# A crystal of the required volume per atom among crystals that contain silicon

The target was a volume per atom of 13.1 Å³, with a tolerance of 0.7 Å³, and the candidates were 9 crystals that contain silicon. Each run used PBE in VASP and covered a single candidate.

The table below listed the candidates with their mean atomic mass, which was known before the search began.

```
candidate    structure  mean atomic mass (u)
TaSi7            Fm-3m                    47
TaSi2           P4/mmm                    79
K6SiSe           Fm-3m                    43
Si2GeP3         I4/mmm                    37
ZnSi2Pb2        I4/mmm                   107
PdW2Si5           Cmmm                    77
SiPb       zinc blende                   118
Si2C                Cm                    23
Si2O              Pmmm                    24
```

The choice was guided by earlier results for crystals that contain silicon: among them, a higher mean atomic mass mostly came with a larger volume per atom.

The first candidate was TaSi2, whose volume per atom came out as 18.2 Å³. Being too high, the result led to the choice of TaSi7, a crystal with a lower mean atomic mass of 47 u, which yielded 27.3 Å³. For TaSi7, the result went the wrong way despite the rule of thumb. Clearly mean atomic mass was not all that mattered, and the search continued. Being too high, the result led to the choice of Si2C, a crystal with a lower mean atomic mass of 23 u, which yielded 12.9 Å³. This crystal fell within the tolerance, so the search was complete after three runs.